Finding the biaxial strain in the (001) plane at which CaIrO3 (Cmcm) reaches a given density

Calculations with PBE in Quantum ESPRESSO are used to find the biaxial strain in the (001) plane that brings the density of CaIrO3 (Cmcm) to 8.12 g/cm³, within 0.01 g/cm³. Calculations are available only at the following settings: -1, -0.5, 0, +0.5 and +1 %.

At 0 %, the first run yields 8.00 g/cm³.

The result is too low, and because stretching a crystal usually lowers its density, the next setting is -1 %. It yields 8.12 g/cm³. That meets the target: at -1 % the value is 8.12 g/cm³, after two runs.